The target was a mean nearest-neighbour distance of 1.221 Å, within 0.050 Å, and the candidates were 12 crystals that contain tellurium. I calculated them one at a time with r2SCAN+D3(BJ) in the unnamed code. For every candidate the mean atomic mass was already available, as listed below.

```
candidate	structure	mean atomic mass (u)
Bi2TeSe2	Cm	141
Ga4TeSe2S	Cm	75
As2TeH4C	P2_1/c	37
TeH4CN2	Pnma	21
ReWTe2S2	P-6m2	115
TeSe	P2	103
Ga3InTe4	P3m1	104
ZnHgTeSe	R3m	118
BeCu2GeTe3Se	P1	84
MgHg4Te4Se	R3m	142
VW3Te4S4	Pm	103
Sr5TeSe4	I4/m	88
```

In earlier results for crystals that contain tellurium, the mean nearest-neighbour distance was mostly larger when the mean atomic mass was higher, which I used to pick the next candidate. I started with Bi2TeSe2, which gave 2.926 Å. That was too high, so I took a crystal with a lower mean atomic mass next: TeH4CN2, with a mean atomic mass of 21 u. It gave 1.191 Å. The result was within the tolerance, so the search among the crystals ended here after two runs.